Finding a target elastic constant C12 within crystals that contain carbon

Using PBEsol in the unnamed code, I calculate the elastic constant C12 of 11 crystals that contain carbon one at a time until one gives 104.1 GPa within 4.0 GPa.

For each candidate, the volume per atom is available from earlier calculations:

\begin{tabular}{lrr}
\hline
candidate & structure & volume per atom (Å³) \\
\hline
NbVBC & R3m & 10.33 \\
Nb2W2CN3 & P3m1 & 10.38 \\
TaAlMoC & P6\_3mc & 13.59 \\
Mg3InC & Pm-3m & 17.70 \\
TaVWC2 & R3m & 11.26 \\
ZrVWC2 & R3m & 11.98 \\
Sc2GaC2 & I4/mmm & 13.40 \\
Zr2MoC2N & P3m1 & 11.58 \\
Hf2PC & P-3m1 & 14.80 \\
Ru4Si3C & R3 & 12.35 \\
HfC & zinc blende & 15.59 \\
\hline
\end{tabular}

My choice was guided by earlier results for crystals that contain carbon. In these, a larger volume per atom mostly comes with a lower elastic constant C12.

My first calculation is for Sc2GaC2 and gives 73.2 GPa. Too low, so next comes ZrVWC2 with a smaller volume per atom of 11.98 Å³, giving 104.5 GPa. So this crystal is the one I was looking for, found after two runs.